Calculations with PET-OMat-S in UPET were performed for one candidate at a time, in order to identify among 8 crystals with the rock-salt structure one whose longitudinal speed of sound is 2.97 km/s, within 0.10 km/s.

For all candidates, the mean atomic mass is known in advance, as listed below.

| candidate | mean atomic mass (u) |
|---|---|
| CeS | 86.1 |
| YN | 51.5 |
| CaTe | 83.8 |
| CrN | 33.0 |
| PbO | 111.6 |
| TbBi | 184.0 |
| HfAs | 126.7 |
| NaH | 12.0 |

Earlier results for crystals with the rock-salt structure show that those with a higher mean atomic mass mostly have a lower longitudinal speed of sound. This relation was used to guide the choice of candidates. The calculation for YN, taken first, gave 7.34 km/s. A crystal with a higher mean atomic mass was needed after this high value, and TbBi, at 184.0 u, was calculated, giving 3.03 km/s. This crystal is thus the one that was looked for, and no further candidates were calculated.